### Which of the crystals that contain tantalum has the wanted elastic constant C11

I looked for a crystal among 12 crystals that contain tantalum with an elastic constant C11 of 349.41 GPa within 10.00 GPa, calculating one candidate at a time with SevenNet-0 in SevenNet 0.13.0. Earlier calculations already give the volume per atom of every candidate. They are listed below.

| candidate | structure | volume per atom (Å³) |
|---|---|---|
| TiTaCu2 | P-6m2 | 15.28 |
| TiTaCo6 | P4/mmm | 11.82 |
| TaCdSe2 | P-6m2 | 23.86 |
| Ba2ScTaO6 | P4/mmm | 14.44 |
| TaNbAg2O6 | R-3 | 12.57 |
| TaCo6Ge6 | P6/mmm | 13.06 |
| TaW2Mo | Heusler | 16.56 |
| Sr2ZrTaO6 | P4/mmm | 14.14 |
| Hf2Ta5C7 | I4/mmm | 11.57 |
| TaCo6W | P4/mmm | 11.91 |
| Ta2W3C5 | P-6m2 | 11.06 |
| TaNbCN | P-6m2 | 11.42 |

Earlier results for crystals that contain tantalum show that those with a larger volume per atom mostly have a lower elastic constant C11. I used this to choose the candidates.

The search begins with Hf2Ta5C7, whose elastic constant C11 is 478.64 GPa. Since the value is too high, the next choice is TiTaCu2, whose volume per atom is larger at 15.28 Å³. The result is 128.03 GPa. A straight line through the last two results puts the target at a volume per atom of about 12.94 Å³. Of those left, TaCo6Ge6 comes nearest (13.06 Å³), and it gives 224.37 GPa. That is too low, so the next candidate has a smaller volume per atom: TiTaCo6, at 11.82 Å³. It gives 240.52 GPa. The search is finished without a match. Going by the results so far and the rule that guided the search, the volume per atom of the wanted crystal should lie between 11.57 Å³ and 11.82 Å³, and none of the untried candidates lies in that range. The closest result was that of TiTaCo6, at 240.52 GPa. This took four runs in total.